The aim was to find the pressure that brings the lattice parameter b of Ni4B3 (Pnma) to 2.970 Å, within 0.001 Å. The calculations used PBEsol in VASP. Runs can be performed at 0, 3, 6 and 9 GPa, and at no other setting.

We started at 0 GPa and obtained 2.979 Å. So far the result is too high. It is known that pressure usually shortens the lattice parameters. The search therefore moves to 6 GPa. There the value is 2.961 Å. A linear estimate from the last two runs places the target near 3.0 GPa. We used the nearest available setting, 3 GPa, and obtained 2.970 Å. This meets the tolerance. In total, the search required three runs.